We search for the biaxial strain in the (0001) plane that brings the mean nearest-neighbour distance of HfSiC2 (P6_3mc) to 1.9362 Å within 0.0004 Å, using PBEsol in Quantum ESPRESSO. The setup permits calculations at -2.25, -1.5, -0.75 and 0 % and at no other settings.

At 0 %, the first run yields 1.9450 Å. The current result is too high, and stretching a crystal usually moves its atoms apart. The search therefore tries -0.75 % next and obtains 1.9421 Å. A linear estimate from the last two results points to roughly -2.28 %, so the next run goes to -2.25 %, the closest available setting, and returns 1.9365 Å. This is close enough to 1.9362 Å to meet the tolerance, so no further runs follow.

The runs described above appear below in chronological order.

| strain (%) | mean nearest-neighbour distance (Å) |
|---|---|
| 0 | 1.9450 |
| -0.75 | 1.9421 |
| -2.25 | 1.9365 |